The aim was a band gap of 0.30 eV for Sn4Se3S5 (Cm), with a tolerance of 0.02 eV, reached by varying the pressure. All runs were done in VASP at the PBE+D3(BJ) level. Runs were available for 0, 1, 2 and 4 GPa, and only for these.

The search began at 0 GPa, which gave 0.64 eV.
Next came 1 GPa, which gave 0.57 eV. It was chosen because the first run, made at an extreme setting, had given a value that was too high, leaving settings on one side only.
The straight line through the last two points crossed the target at about 4.9 GPa. At 4 GPa, the nearest setting, the result was 0.31 eV.
Since this met the target within the tolerance, the search was complete after three runs.